This part of the data set asks at which strain along [010] under uniaxial stress the volume per atom of Cs2CdPbBr6 (Pmm2) reaches 35.4 Å³, within 0.1 Å³. The answer comes from calculations with LDA in the unnamed plane-wave code. Within this data set, results can only be looked up at -1.2, 0, +1.2 and +2.4 %.

At +1.2 %, the first calculation gives 35.1 Å³. So far the value is too low. It is known that stretching a crystal usually gives it more volume. This points to +2.4 % as the next setting, and the run there gives 35.4 Å³. The result is within the tolerance, so the search stops here.